The question here is at which pressure the mean nearest-neighbour distance of Na2GaCoO4 (P-3m1) reaches 2.030 Å, within 0.003 Å. Calculations with PBE in VASP answer it. One thing to be aware of is that the setting cannot be varied freely. Runs are possible at 0, 5, 10, 15 and 20 GPa and at no other values.

Starting at 0 GPa, the value is 2.093 Å. The current result is too high, and pressure usually brings the atoms closer together. Putting those two together, the next setting to try was 5 GPa. It gave 2.071 Å. Drawing a straight line through the last two results puts the target at roughly 14.3 GPa. The closest setting I could use is 15 GPa, and it gives 2.036 Å. That step went the right way but not far enough, so the next run is at 20 GPa, further on. It gives 2.021 Å. No setting hits the target. The results for 15 GPa and 20 GPa, which are neighbours in the range, bracket 2.030 Å, but neither is within the tolerance. The closer of the two is 15 GPa, at 2.036 Å. A straight line between them reaches 2.030 Å at about 17.0 GPa.